We are looking for a crystal among 12 crystals of space group P6_3/mmc whose effective electron mass is 0.513 mₑ, give or take 0.010 mₑ. Each candidate is calculated separately with LDA in FLEUR. We did not relax the structures with the same method. They had already been relaxed with PBEsol.

For each candidate, the minimum direct gap is known from previous calculations:

| candidate | minimum direct gap (eV) |
|---|---|
| Na3P | 0.36 |
| AlAgO2 | 2.64 |
| Hf2SN2 | 1.86 |
| GaAgO2 | 1.84 |
| LiYO2 | 3.33 |
| GaCuO2 | 1.68 |
| ScAgO2 | 2.68 |
| Li3P | 2.02 |
| BaLiBi | 0.58 |
| GaInO3 | 1.72 |
| C | 4.94 |
| NaNbSe2 | 1.17 |

The choice is guided by what earlier results show for crystals of space group P6_3/mmc: where the minimum direct gap is larger, the effective electron mass is mostly larger as well.

First we calculate Hf2SN2 and get 0.439 mₑ. The value is below the target, so we go to a larger minimum direct gap. ScAgO2, with 2.68 eV, gives 0.591 mₑ. Drawing a straight line through the last two points, we expect the target near a minimum direct gap of 2.26 eV. We pick Li3P (2.02 eV), the nearest remaining, and get 0.286 mₑ. The last two results give a linear estimate of about 2.51 eV for the minimum direct gap. Of the crystals still left, AlAgO2 is closest at 2.64 eV. Its result is 0.508 mₑ. This is the one we were looking for, found after four runs.